For AlGaIn2AsP3 (Pmm2), the aim is a band gap of 1.55 eV, within 0.01 eV, by adjusting the pressure. Each run is calculated with r2SCAN in the unnamed plane-wave code. No settings other than 0, 1, 2 and 3 GPa were accessible to the calculations.

At 3 GPa, the first run yields 1.64 eV.

The value from the first run, made at an extreme setting, exceeds the target. With the search thus confined to one side, 1 GPa follows and gives 1.55 eV. This lies within the tolerance, and the search ends after two runs.